## Picking a crystal by its mean nearest-neighbour distance: a look at crystals that contain magnesium

The search is for one of 17 crystals that contain magnesium with a mean nearest-neighbour distance of 2.7669 Å, give or take 0.0400 Å. Each candidate is calculated in turn with PBEsol in VASP. To guide the search, the mean atomic mass of each candidate is listed below:

| candidate | mean atomic mass (u) |
|---|---|
| MgCdSe2 (Amm2) | 73.7 |
| Mg2GeSnAs4 (I-4) | 67.5 |
| MgAl4 (P-1) | 26.4 |
| GdMgFe4 (F-43m) | 67.5 |
| MgZn6HgS8 (P3m1) | 54.6 |
| Mg2Hg2Te3S (Pmm2) | 108.1 |
| MgZnBiI (P3m1) | 106.4 |
| MgGeP2 (I-42d) | 39.7 |
| MgSiO3 (P2_1/c) | 20.1 |
| MgAlB2C2 (Pmm2) | 16.2 |
| MgPb (NiAs type) | 115.8 |
| Mg4Sc2NbVSb4 (C222) | 68.2 |
| Mg3CdO4 (Amm2) | 31.2 |
| Mg3Mn2Ni (P4/mmm) | 40.2 |
| La4MgZnO8 (Cmmm) | 55.2 |
| Mg2Cd2SeS3 (Cm) | 56.1 |
| Mg2HfTiO6 (P4/mmm) | 37.1 |

Previous results give us a rule of thumb for crystals that contain magnesium. When their mean atomic mass is higher, their mean nearest-neighbour distance is mostly larger too, and this guides the choice.

The first candidate is Mg3CdO4, with a mean nearest-neighbour distance of 1.9895 Å.

The result is below the target, so we turn to a crystal with a higher mean atomic mass, namely MgZnBiI (106.4 u), which gives 2.7435 Å.

With this result, the search is over: this is the crystal we wanted, found after two runs.